At which biaxial strain in the (100) plane does the volume per atom of Fe2PdPt (P4/mmm) reach 13.152 Å³, within 0.020 Å³? We answered this with calculations using PBEsol in VASP 6.6.1. The available runs are restricted to -3, -2, -1 and 0 %, and intermediate settings were not computed.

Starting at 0 %, we obtain 13.264 Å³.
So far the result is too high. Because stretching a crystal usually gives it more volume, the search continued with −2 % and obtained 13.030 Å³.
From a straight line through the two latest points, the target should lie at about −1.0 %. The closest setting, −1 %, gives 13.151 Å³.
That is close enough to the target, 13.152 Å³, and the search stops here after three runs.